**Which of the crystals with the antifluorite structure has the wanted band gap**

The question is which of these 9 crystals with the antifluorite structure has a band gap of 2.894 eV, within 0.100 eV. The band gap is calculated with rSCAN in GPAW, one candidate at a time. Every candidate has a known mean atomic mass, shown in the following table.

\begin{tabular}{lr}
\hline
candidate & mean atomic mass (u) \\
\hline
Rb2Te & 99.5 \\
Li2Te & 47.2 \\
K2Te & 68.6 \\
Al2Au & 83.6 \\
Rb2S & 67.7 \\
In2Au & 142.2 \\
In2Pd & 112.0 \\
Ga2Pt & 111.5 \\
Na2Te & 57.9 \\
\hline
\end{tabular}

Earlier results for crystals with the antifluorite structure show that those with a higher mean atomic mass mostly have a smaller band gap. That guides the choice of the next candidate.

The first candidate is Al2Au, with a band gap of 0.000 eV. Too low. The next candidate is Li2Te, whose mean atomic mass is lower at 47.2 u, and it gives 2.894 eV. The value is acceptably close to 2.894 eV, which makes this crystal the answer.